**Finding the biaxial strain in the (001) plane at which RuO2 (rutile) reaches a target mean nearest-neighbour distance**

This section asks which biaxial strain in the (001) plane gives RuO2 (rutile) a mean nearest-neighbour distance of 1.898 Å, within 0.002 Å, and answers it with GFN1-xTB calculations in tblite. Calculations can be done at 0, +1, +2 and +3 % and at no other setting.

The first value, obtained at 0 %, is 1.886 Å. It is known that stretching a crystal usually moves its atoms apart. With the current value too low, the search continues at +2 %, which yields 1.911 Å.

The last two runs, joined by a straight line, point to about +1.0 %. At +1 %, the nearest setting available, the result is 1.899 Å. The result lies close enough to 1.898 Å, so the search stops after three runs.